### Selecting from crystals that contain lanthanum by formation energy

Our target is a formation energy of −2.8155 eV/atom, with a tolerance of 0.1000 eV/atom, somewhere among 11 crystals that contain lanthanum. We calculate the candidates one by one with PBE in Quantum ESPRESSO. Earlier calculations give the volume per atom of each candidate, listed in the table below.

| candidate | structure | volume per atom (Å³) |
|---|---|---|
| LaTiO3 | P3m1 | 13.463 |
| La5ScO9 | R3 | 16.308 |
| LaPtGe | I4_1md | 23.323 |
| La2GaCd | Amm2 | 29.002 |
| LaTaO4 | P-4m2 | 12.744 |
| La2InCu2 | P4/mbm | 24.474 |
| NaLaTi2O6 | P4/mmm | 11.902 |
| LaYNi2O6 | P4/mmm | 10.886 |
| LaYCu2O4 | C2/m | 16.973 |
| BaLaSn2O6 | R32 | 15.115 |
| KLaBi | I4/mmm | 42.046 |

The search is guided by a trend seen in earlier results for crystals that contain lanthanum. Those with a larger volume per atom mostly also have a higher formation energy.

For the first candidate, La2GaCd, the calculation gives −0.3942 eV/atom.

The result is above the target. We move to a crystal with a smaller volume per atom, NaLaTi2O6 at 11.902 Å³, and obtain −3.0242 eV/atom.

From a straight line through the last two points, the target should lie near a volume per atom of 13.259 Å³. Among the remaining candidates, LaTiO3 (13.463 Å³) is closest, and it yields −2.8501 eV/atom.

This is the crystal the search was looking for.